To find which of 13 crystals that contain magnesium reaches an effective electron mass of 0.43 mₑ, to within 0.02 mₑ, the candidates go through PBEsol calculations in GPAW 26.7.0 one at a time. The table shows the minimum direct gap for every candidate, taken from earlier calculations.

```
candidate	structure	minimum direct gap (eV)
MgZnSi2O6	C2/c	4.101
K2MgCl2F2	I4/mmm	5.277
MgZnCd2Se4	Cm	0.985
MgCdSn2O6	Pmn2_1	1.594
MgZn5Te3S3	P3m1	0.429
Li2MgSnS4	Pc	2.475
Na2MgSe2	Ibam	2.086
MgCdHF3	Cmcm	4.516
MgZnCd2Se4	P3m1	0.838
MgCd2SeS2	I-4m2	1.302
MgZn2SeS2	P3m1	1.729
MgZnAs2O7	C2	2.778
MgZn2CdO4	Amm2	0.658
```

A pattern from earlier results for crystals that contain magnesium helps here: those whose minimum direct gap is larger mostly have an effective electron mass that is larger. The first candidate is MgZn2CdO4, with an effective electron mass of 0.17 mₑ. Since the result is too low, the search turns to Li2MgSnS4, whose minimum direct gap is larger at 2.475 eV. Its result is 0.41 mₑ. That matches the target of 0.43 mₑ within the tolerance, so the search ends with this crystal.